This section finds the biaxial strain in the (001) plane at which B2PN (P-4m2) has a maximum zone-centre phonon frequency without LO shift of 918.6 cm⁻¹, within 1.0 cm⁻¹. The runs use PBEsol in VASP 6.6.1. Runs are available only at -2.4, -1.6, -0.8 and 0 %.

The search starts at 0 %. This gives 909.7 cm⁻¹. The opening run used the extreme setting at one end. Its result was too low. So the search moves inward to -0.8 %. This gives 918.5 cm⁻¹. That is within the tolerance, so no further run is needed.